Finding the strain along [110] under uniaxial stress that gives BAs (zinc blende) a chosen mean nearest-neighbour distance

This example asks at which strain along [110] under uniaxial stress the mean nearest-neighbour distance of BAs (zinc blende) equals 2.069 Å, to within 0.001 Å. We answer it by calculations in VASP with PBEsol. Calculations are available only at the following settings: -2.25, -1.5, -0.75 and 0 %.

The search begins at -1.5 %, where the result is 2.055 Å.

The value so far is too low. Since stretching a crystal usually moves its atoms apart, the next setting should lie on the side this indicates, so we try 0 %. It gives 2.069 Å. This lies close enough to the target, and we stop here.